The question is which strain along [0001] under uniaxial stress brings the transverse strain of FeBO3 (R-3c) to 0.230 %, within 0.040 %. Calculations with r2SCAN in VASP answer it. The set of possible settings is limited to -2, -1, +1 and +2 %.

At −2 %, the first result is 0.421 %. The value so far is too high. It is known that a crystal that is stretched in one direction usually shrinks across it. This points to +1 %. The run there gave −0.205 %.

The linear estimate from the last two runs is about −1.1 %. The closest setting on offer is −1 %. The result is 0.208 %. This matches the target within the tolerance. The search ends here.